I search for the pressure that brings the lattice parameter a of KHf2BiO6 (Amm2) to 8.03 Å ± 0.01 Å, calculating with PET-OMAD-S in UPET. Available settings: 0, 5, 10 and 15 GPa. Calculations at other settings are not possible.

At 0 GPa, the result is 8.22 Å. The value so far is too high. Since pressure usually shortens the lattice parameters, I moved to 5 GPa, which gives 8.15 Å. A straight line through the last two runs reaches the target at about 13.6 GPa. The nearest available setting is 15 GPa, which gives 8.03 Å. The value is close enough to 8.03 Å, so I end the search after three runs.

I summarise all of these runs in the following table, in the order made.

```
pressure (GPa)  a (Å)
0                8.22
5                8.15
15               8.03
```